Target: minimum optical phonon frequency of GeSnO4 (Cmmm) equal to 113.48 cm⁻¹, tolerance 0.40 cm⁻¹. Variable: strain along [010] under uniaxial stress. Method: PBEsol. Program: GPAW. Runs are available only at the following settings: -1.2, 0, +1.2 and +2.4 %.

First run: setting +2.4 %, result 118.44 cm⁻¹. First run: boundary setting, value too high. Consequently only one direction is open. The next run, with +1.2 %, returns 116.51 cm⁻¹. From a linear estimate the target lies at about -0.7 %. At -1.2 %, the nearest available setting, the value is 109.70 cm⁻¹. A straight line through the two most recent results crosses the target at approximately +0.1 %. Calculated at 0 %: 113.53 cm⁻¹. This meets the target within the tolerance, which concludes the search.